## Setting biaxial strain in the (010) plane to reach a chosen volume per atom in Si2GeSnC2 (Imm2)

This brief records a search for the biaxial strain in the (010) plane that brings the volume per atom of Si2GeSnC2 (Imm2) to 14.659 Å³, to within 0.020 Å³, using r2SCAN as implemented in VASP. Only the settings -0.75, 0, +0.75 and +1.5 % are accessible to the calculations.

The run at 0 % returns 14.812 Å³. At this stage the result is too high. It is known that stretching a crystal usually gives it more volume. The search therefore moves to −0.75 %, where the value is 14.669 Å³. This lies within the tolerance, and the search ends here.